### Screening crystals that contain zinc by minimum direct gap

Which of 9 crystals that contain zinc has a minimum direct gap of 2.0 eV, within 0.1 eV? We calculate the minimum direct gap for one candidate at a time, with r2SCAN+rVV10 in the unnamed plane-wave code. We already know the mean atomic mass for each candidate:

```
candidate,structure,mean atomic mass (u)
ZnTe,P6_422,96.49
ZnSeO4,I4_1/a,34.72
LaZnPO,P4/nmm,62.82
HfZnN2,P3m1,67.97
MgZnSi2N4,Pc,25.24
CaZnSn2O4,P4mm,50.86
ZnWO4,I4_1/a,52.20
ZnSnO2,P2_1/m,54.02
MgZnO2,R3m,30.42
```

Earlier results for crystals that contain zinc show that those with a higher mean atomic mass mostly have a smaller minimum direct gap. We use this to guide the choice.

The first candidate is ZnSnO2. Its minimum direct gap comes out as 1.7 eV. Below the target. Next comes CaZnSn2O4, with a lower mean atomic mass of 50.86 u. It gives 2.0 eV. That matches the target of 2.0 eV, and we stop here after two runs.